Target: volume per atom of CdSe (zinc blende) equal to 28.478 Å³, tolerance 0.007 Å³. Variable: strain along [001] under uniaxial stress. Method: vdW-DF-C09. Program: SIESTA 5.4.2. Runs are available only at the following settings: -3, -1.5, 0, +1.5 and +3 %.

First run: setting 0 %, result 28.495 Å³.
The current result is too high. It is known that stretching a crystal usually gives it more volume. Accordingly, −1.5 % is chosen next. Result: 28.478 Å³.
The result agrees with the target of 28.478 Å³ within the tolerance. The search is complete after two runs.